### Pressure needed for a given mean nearest-neighbour distance in K2TiMoO6 (P4/mmm)

Calculations with PET-OMat-S, run in UPET 0.3.1, were used to find the pressure that brings the mean nearest-neighbour distance of K2TiMoO6 (P4/mmm) to 2.0764 Å, allowing a deviation of 0.0030 Å. Calculations for this entry are available only at 0, 5, 10, 15 and 20 GPa.

The search begins at 0 GPa, where the result is 2.0950 Å.

The value so far is too high, and since pressure usually brings the atoms closer together, the next setting to try is 10 GPa, which gives 2.0602 Å.

A linear estimate from the last two results puts the target near 5.3 GPa, so the next run is at 5 GPa, the closest setting available, and gives 2.0766 Å.

With this the result falls inside the tolerance, so no further runs are needed.

All runs from the steps above are collected in the table below, kept in the order in which they were done.

| pressure (GPa) | mean nearest-neighbour distance (Å) |
|---|---|
| 0 | 2.0950 |
| 10 | 2.0602 |
| 5 | 2.0766 |